### Ti3WTe3Se5 (P3m1): finding the share of Te replaced by S that gives the wanted density of states near the Fermi level

At what share of Te replaced by S does the density of states near the Fermi level of Ti3WTe3Se5 (P3m1) reach 0.391 states/eV per atom, within 0.009 states/eV per atom? We answer this with PBE calculations in GPAW. Before these calculations, the structures had been relaxed with rVV10. Pick from 0, 33.3, 66.7 and 100 %. Those are the only settings we can run.

The first run, at 100 %, gives 0.346 states/eV per atom. Since the first setting was at the end of the list and gave a value that is too low, the remaining settings all lie on one side. We take 33.3 %. The result is 0.466 states/eV per atom. Draw a straight line through the last two results. It hits the target near 75 %. We run at 66.7 %, the closest setting we have, and get 0.389 states/eV per atom. Good, that is within the tolerance. No more runs are needed.